Finding the right pressure for the lattice parameter a of Zr3Al (Cu3Au type)

At what pressure does the lattice parameter a of Zr3Al (Cu3Au type) reach 4.2661 Å, within 0.0050 Å? Calculations with PBEsol in the unnamed code answer the question. The calculations could be run only at 0, 2, 4, 6 and 8 GPa.

The first run, at 8 GPa, gives 4.2346 Å. The result is too low. Basic physics says that pressure usually shortens the lattice parameters. This makes 6 GPa the sensible next setting. It returns 4.2561 Å. The value moved toward the target but did not reach it. The next run, at 4 GPa, goes further. It gives 4.2789 Å. Here the search comes up empty. The target of 4.2661 Å falls between the results of the neighbouring settings 4 GPa and 6 GPa. Neither one is close enough. 6 GPa comes nearest, with 4.2561 Å. Interpolating in a straight line suggests the target would be reached at about 5.1 GPa.